Out of 14 crystals that contain magnesium, which one has a bulk modulus of 89 GPa within 4 GPa? Candidates are calculated one at a time with PET-MAD-S 1.6 in UPET 0.3.1 to answer this.

For each candidate, the mean nearest-neighbour distance is known from previous calculations and is shown below.

```json
[
  {"candidate": "MgTi4InC2 (P-6m2)", "mean nearest-neighbour distance (Å)": 2.351},
  {"candidate": "Cs2MgZnF6 (Fm-3m)", "mean nearest-neighbour distance (Å)": 2.267},
  {"candidate": "MgZrAlIr (F-43m)", "mean nearest-neighbour distance (Å)": 2.793},
  {"candidate": "Mg3Zn2Cd4Se9 (Cm)", "mean nearest-neighbour distance (Å)": 2.532},
  {"candidate": "Mg2C (antifluorite)", "mean nearest-neighbour distance (Å)": 2.355},
  {"candidate": "MgTe (wurtzite)", "mean nearest-neighbour distance (Å)": 2.800},
  {"candidate": "Mg3CdTe2SeS (Pmm2)", "mean nearest-neighbour distance (Å)": 2.606},
  {"candidate": "MgCdHgSe3 (P3m1)", "mean nearest-neighbour distance (Å)": 2.622},
  {"candidate": "CsKMg2F6 (Fm-3m)", "mean nearest-neighbour distance (Å)": 2.218},
  {"candidate": "Mg2AlAgS4 (Ama2)", "mean nearest-neighbour distance (Å)": 2.331},
  {"candidate": "Mg2ZnSeS2 (Cm)", "mean nearest-neighbour distance (Å)": 2.402},
  {"candidate": "Mg6AuPt (P-6m2)", "mean nearest-neighbour distance (Å)": 2.878},
  {"candidate": "MgSnO3 (cubic perovskite)", "mean nearest-neighbour distance (Å)": 2.155},
  {"candidate": "Mg5Te3Se2 (R-3m)", "mean nearest-neighbour distance (Å)": 2.856}
]
```

In earlier results for crystals that contain magnesium, those with a larger mean nearest-neighbour distance have mostly had a lower bulk modulus, and this guides the choice here.

MgCdHgSe3 was calculated first and gives a bulk modulus of 48 GPa. The result is too low, so a crystal whose mean nearest-neighbour distance is smaller comes next. That is Mg2C (2.355 Å), which gives 91 GPa. Since this meets the target value 89 GPa, the search is finished.